### Finding the thickness of a film with (110) faces that gives GaSb (zinc blende) a target ionisation energy

We look for the thickness of a film with (110) faces at which GaSb (zinc blende) has an ionisation energy of 4.836 eV, within 0.020 eV, using PBE calculations in GPAW 26.7.0. Calculations are available only at the following settings: 4.4, 8.8, 13.2 and 17.6 Å.

A first calculation at 8.8 Å yields 4.553 eV. Since the result is too low and one run cannot tell the direction, a second run follows at 13.2 Å. It gives 4.497 eV.

Since the last step led away from the target, we turn to 4.4 Å and obtain 4.845 eV. The result is close enough to the target of 4.836 eV, and the search stops here.